### Search over pressure for a target lattice parameter c of Te (P3_121)

Which pressure gives Te (P3_121) a lattice parameter c of 5.9571 Å, to within 0.0004 Å? This is determined by calculations with PBE+D3(BJ) in the unnamed plane-wave code. Calculations are limited to 0, 1.5, 3, 4.5 and 6 GPa.

Starting at 0 GPa gives 5.9654 Å. Value too high. The correction follows from the fact that pressure usually shortens the lattice parameters, so 3 GPa is run next and gives 5.9627 Å. The direction was right, but the step was too short. Continuing to 4.5 GPa gives 5.9604 Å. The last two results, joined by a straight line, reach the target at about 6.7 GPa. At 6 GPa, the nearest available setting, the result is 5.9569 Å. This matches the target within tolerance. Four runs in total.

All runs from the text above, in order of execution, are collected in the table below.

```
pressure (GPa)   c (Å)
0               5.9654
3               5.9627
4.5             5.9604
6               5.9569
```